For MgSiN2 (Pna2_1), the biaxial strain in the (010) plane is varied until the volume per atom reaches 10.863 Å³, within 0.010 Å³. Each value comes from PBE in VASP. The calculations can be run at -0.5, 0, +0.5 and +1 % and at no other settings.

The search begins at 0 %, with a result of 10.833 Å³. The current result is too low, and stretching a crystal usually gives it more volume. The search therefore moves to +0.5 % and obtains 10.898 Å³. No setting reaches the target. 0 % and +0.5 % are neighbouring settings whose results bracket 10.863 Å³, but neither lies within the tolerance. The closer one is 0 %, with 10.833 Å³. A straight line between the two results reaches the target at about +0.23 %.